Finding the pressure that gives SiC (P6_3mc) a set volume per atom

We want the pressure at which the volume per atom of SiC (P6_3mc) reaches 10.50 Å³, within 0.02 Å³. PBE calculations in VASP 6.6.1 answer this. We can run the calculation only at 0, 3, 6 and 9 GPa.

The search starts at 9 GPa, with a result of 10.09 Å³. Physics points the way here: pressure lowers the volume per atom. With the value too low, we pick 3 GPa. The result is 10.35 Å³.

Fit a straight line to the last two points. It predicts the target at about -0.5 GPa. At 0 GPa, the nearest setting, we obtain 10.50 Å³. This lies within the tolerance of the target, so the search ends.